The aim is to find, among 9 crystals that contain aluminium, a crystal with an electronic permittivity of 4.843 within 0.200. Candidates are calculated one after another with PBE in the unnamed plane-wave code. For each candidate, the band gap is already available from earlier calculations.

| candidate | structure | band gap (eV) |
|---|---|---|
| Al2S3 | P6_1 | 3.09 |
| Al2Ga3InN6 | P-4m2 | 1.38 |
| AlGa5N6 | P31m | 2.09 |
| YAlP2 | P3m1 | 1.34 |
| Al2Ga3BP6 | Cm | 1.22 |
| Al7InAs2P6 | C2 | 1.59 |
| YAlGaN3 | Cc | 2.47 |
| ZnAl6SiN8 | Pm | 3.37 |
| Al3BP4 | P-43m | 1.04 |

Earlier results for crystals that contain aluminium show that those with a larger band gap mostly have a lower electronic permittivity. This guides the choice of candidates.

Calculating Al7InAs2P6 first gives an electronic permittivity of 8.798. Since the value is too high, we turn to ZnAl6SiN8, with a larger band gap of 3.37 eV. The result is 4.744. That matches the target of 4.843, so this is the crystal that was sought.